The strain along [010] under uniaxial stress at which the density of PdPt3Si3Ge (Pm) equals 11.64 g/cm³, to within 0.01 g/cm³, is found by calculations in VASP with PBEsol. Only the following settings are available for calculation: -1, 0, +1 and +2 %.

First run: −1 %, result 11.67 g/cm³. The value so far is too high. Since stretching a crystal usually lowers its density, the next run uses 0 %. It gives 11.64 g/cm³. The result lies within the tolerance, and the search stops here, after two runs.